## Finding the shear strain between [1-100] and [11-20] that gives SnC (P6_3mc) a wanted band gap

Calculations with PBEsol in VASP 6.6.1 are used to determine the shear strain between [1-100] and [11-20] at which the band gap of SnC (P6_3mc) comes to 0.724 eV, within a tolerance of 0.008 eV. A run is possible at each of 0, +1.5, +3 and +4.5 %, and these are the only settings we can use.

We begin at 0 %, where the calculation yields 0.821 eV.
An extreme setting was used for the first run, and the value it produced is too high. This leaves settings on one side only, and the natural next step is +1.5 %. That run gives 0.772 eV.
The linear estimate based on the two most recent runs is about +3.0 %. Since +3 % is the nearest setting available, we calculate there and find 0.718 eV.
This lies within the tolerance of the target, so the search ends here.